Using PET-OMat-S+D3(BJ) in UPET, I searched for the strain along [0001] under uniaxial stress at which ZnTe (wurtzite) has a minimum optical phonon frequency of 29 cm⁻¹, with a tolerance of 1 cm⁻¹. For this part of the report, the only settings that could be modelled were -3, -2, -1 and 0 %.

The first run, at 0 %, gives 32 cm⁻¹. The first run used the setting at one end of the available range, and the value it gave was too high. This meant that only the settings on one side of it were left to try, so the next run used -1 %, which gave 29 cm⁻¹. As this falls within the tolerance, no further runs were needed.